We want the Fermi velocity of Zn2HgSn (F-43m) to come to 11.487 ×10⁵ m/s, give or take 0.030 ×10⁵ m/s, and we look for the pressure that does this. Each run is a PBE+D3(BJ) calculation in GPAW 26.7.0. The crystal structures were relaxed beforehand with a different method, PBEsol. The available settings are 0, 1, 2, 3 and 4 GPa, and no others can be used for a run.

We begin with 0 GPa, which gives 11.293 ×10⁵ m/s. The first run used a setting at one end of the range, and its value came out too low. That leaves only settings on one side, so the next run uses 2 GPa, which gives 11.588 ×10⁵ m/s. Fitting a straight line through the last two results gives about 1.3 GPa. The next run is at 1 GPa, as close as we can get, and it gives 11.469 ×10⁵ m/s. This is close enough to 11.487 ×10⁵ m/s, so the search is complete after three runs.